The aim was a density of 5.49 g/cm³ for Si3Ge3PbC (Pmm2), within 0.01 g/cm³, by adjusting the biaxial strain in the (100) plane. All runs were PET-OMAD-S calculations in UPET. We can run at -1, 0, +1 and +2 %, but not at anything in between or beyond those.

Starting at 0 %, I obtained 5.57 g/cm³. So far the value had come out too high. As stretching a crystal usually lowers its density, the sensible next step was +2 %, and that run gave 5.48 g/cm³. That falls within the tolerance, so no further runs were needed.